## Finding the share of Ru replaced by Al that gave ScRu (CsCl type) a set transverse speed of sound

Task: find the share of Ru replaced by Al at which the transverse speed of sound of ScRu (CsCl type) reached 3.712 km/s, within 0.070 km/s. Calculations were run with r2SCAN in the unnamed plane-wave code. Runs were possible only at 0, 25, 50 and 75 %.

The first run, at 50 %, gave 3.571 km/s. Since the value was too low and one run gave no direction, the next run was placed at 75 %. Result: 3.921 km/s. No setting met the target of 3.712 km/s. The neighbouring settings 50 % and 75 % bracketed it, but neither result was within the tolerance. The closest was 50 %, with 3.571 km/s. A straight line between the two results reached the target at about 60 %.